This search looked for a crystal among 10 crystals that contain oxygen with a band gap of 3.089 eV, within 0.100 eV. The band gap was computed one candidate at a time, with TASK in VASP 6.6.1. Before these calculations, all structures had been relaxed with r2SCAN.

The following table lists the candidates with their mean atomic mass, which did not need to be calculated.

| candidate | structure | mean atomic mass (u) |
|---|---|---|
| MgZrTiO5 | Cmc2_1 | 30 |
| AlPO4 | I-4 | 20 |
| ZrZnO3 | R-3 | 41 |
| Pb4Bi2O | I4/mmm | 180 |
| TiO2 | Pbcn | 27 |
| CsNbO3 | P4mm | 55 |
| ZnSiO3 | R-3 | 28 |
| KNbO3 | R3m | 36 |
| K2TaNbO6 | Cm | 45 |
| BaGaBO4 | Pnma | 40 |

For crystals that contain oxygen, earlier results had shown that a higher mean atomic mass mostly went with a smaller band gap. The next candidate was chosen with this in mind.

I started with CsNbO3, which gave 2.485 eV.

This was too low, so a crystal with a lower mean atomic mass was chosen next: ZrZnO3, whose mean atomic mass was 41 u. It gave 5.200 eV.

A linear estimate based on the last two results gave a mean atomic mass of about 52 u. The closest remaining candidate, K2TaNbO6 at 45 u, gave 3.081 eV.

This was the crystal that was being looked for, so the search ended.